**Target band gap for AlGa3O6 (Cm): search over the strain along [001] under uniaxial stress**

Calculations with PBE in Quantum ESPRESSO are used to find at which strain along [001] under uniaxial stress the band gap of AlGa3O6 (Cm) comes to 2.394 eV, within 0.006 eV. The choice of setting is limited to -1.5, -0.75, 0, +0.75 and +1.5 %.

The search begins at +0.75 %, which gives 2.426 eV. This is too high. One run does not show which way to go, so a second run is made at −0.75 %. It gives 2.484 eV.

From a straight line through the last two points, the target lies at about +1.58 %. The run at +1.5 % gives 2.393 eV. That is close enough to 2.394 eV. No further runs are needed.